For MoS2 (P6_3/mmc), the biaxial strain in the (0001) plane is varied until the calculated minimum direct gap equals 1.77 eV within 0.02 eV. All runs use optB88-vdW in CP2K. Only the following settings can be evaluated: -1.5, 0, +1.5 and +3 %.

At 0 %, the initial run gives 1.61 eV.

With the value too low and only one run available, the correct direction is unknown. A run at -1.5 % gives 1.78 eV.

This satisfies the tolerance, and the search is concluded.

By interpolation between the runs, a value of exactly 1.77 eV corresponds to about -1.41 %.